### Finding the biaxial strain in the (100) plane that gives CoAgSi2 (Pmc2_1) the volume per atom we want

The question here is at which biaxial strain in the (100) plane the volume per atom of CoAgSi2 (Pmc2_1) reaches 13.576 Å³, within 0.010 Å³. We'll answer it with PBEsol calculations in VASP. The runs are limited to -3, -2, -1 and 0 %, with nothing in between.

Starting at 0 %, we get 13.725 Å³. The value so far is too high, and we know that stretching a crystal usually gives it more volume. That points us to -2 %, which gives 13.580 Å³. That lands inside the tolerance around the target of 13.576 Å³, so we stop.